Goal: find, among 8 crystals that contain lead, a crystal with a formation energy of -1.093 eV/atom, within 0.090 eV/atom. We run MACE-MPA-0 in MACE 0.3.16 on one candidate at a time. Let's start from what we have: the volume per atom of every candidate, known from earlier calculations.

```
candidate   structure  volume per atom (Å³)
Pb2SeS           Pmmn                 28.76
ZnPb2N2        I4/mmm                 18.93
ScTaPb2O6      P4/mmm                 13.85
Hg2GePbO6         R32                 13.12
NaPb3      Cu3Au type                 29.83
La2TiPbO6        I4/m                 14.98
SnPbO2            R3m                 19.02
ZrRuPb2O6         R3m                 13.89
```

For crystals that contain lead, a larger volume per atom has mostly gone with a higher formation energy in earlier results, so that's a useful guide here.

First up is NaPb3: -0.117 eV/atom. Since the result is above the target, we pick Pb2SeS with its smaller volume per atom of 28.76 Å³. That gives -0.558 eV/atom. Too high. Next is SnPbO2, whose volume per atom is smaller at 19.02 Å³, and it gives -1.146 eV/atom. This crystal fits, and the search ends after three runs.